**Choosing among crystals of three elements to match a set minimum direct gap**

The question here is which of 8 crystals of three elements has a minimum direct gap of 2.948 eV, to within 0.200 eV. We calculate the minimum direct gap for one candidate at a time with LAK in VASP. The geometries used here come from an earlier relaxation with r2SCAN.

The mean atomic mass of all candidates is already available, as shown in the following table.

```json
[
  {"candidate": "ZnCu2O4", "structure": "I4_1/a", "mean atomic mass (u)": 36.64},
  {"candidate": "HfTi7O16", "structure": "P1", "mean atomic mass (u)": 32.06},
  {"candidate": "KGeI3", "structure": "cubic perovskite", "mean atomic mass (u)": 98.49},
  {"candidate": "Ga2CdO4", "structure": "spinel", "mean atomic mass (u)": 45.12},
  {"candidate": "Li2GeO3", "structure": "Cmc2_1", "mean atomic mass (u)": 22.42},
  {"candidate": "Sc3AlO6", "structure": "R-3", "mean atomic mass (u)": 25.78},
  {"candidate": "WMoO6", "structure": "P4/mmm", "mean atomic mass (u)": 46.97},
  {"candidate": "ScAuSn", "structure": "half-Heusler", "mean atomic mass (u)": 120.21}
]
```

The choice is guided by earlier results for crystals of three elements, in which candidates with a higher mean atomic mass mostly have a smaller minimum direct gap.

The search begins with Li2GeO3, giving 4.760 eV. The result is too high. Choosing a higher mean atomic mass, we take WMoO6, whose mean atomic mass is 46.97 u, and get 0.668 eV. The linear estimate from the last two results is a mean atomic mass of about 33.29 u. The closest remaining candidate is HfTi7O16, at 32.06 u, which gives 2.972 eV. This is the crystal in question, found after three runs.